The aim is to identify, among 13 crystals of space group C2, a crystal whose band gap is 0.583 eV within 0.100 eV. Calculations with PBEsol in the unnamed code are performed on one candidate at a time.

Each candidate's mean atomic mass has been determined previously and is shown below.

| candidate | mean atomic mass (u) |
|---|---|
| Cd2Pb2Sb3P | 129.43 |
| Ge9Pb | 86.09 |
| ZrPtSi2Ge2 | 81.29 |
| RbCuH2O2 | 30.50 |
| K4TiCO6 | 26.02 |
| Ga3In2N5 | 50.88 |
| KCuH2O2 | 22.78 |
| Nb4P4SeS3 | 55.89 |
| GaFe2AgTe4 | 99.96 |
| GeC3O8 | 19.72 |
| NaCuH2O2 | 20.09 |
| Cd2AsP3 | 65.44 |
| Mg3Si2GeP6 | 32.30 |

Earlier results for crystals of space group C2 show that those with a higher mean atomic mass mostly have a smaller band gap, and this tendency guides the choice of candidates.

For Ge9Pb, the first candidate, the band gap is found to be 0.000 eV. Because this value is below the target, the next calculation concerns Cd2AsP3, whose mean atomic mass is lower, at 65.44 u. It returns 0.625 eV. Accordingly, this is the crystal sought, and no further candidates need to be examined.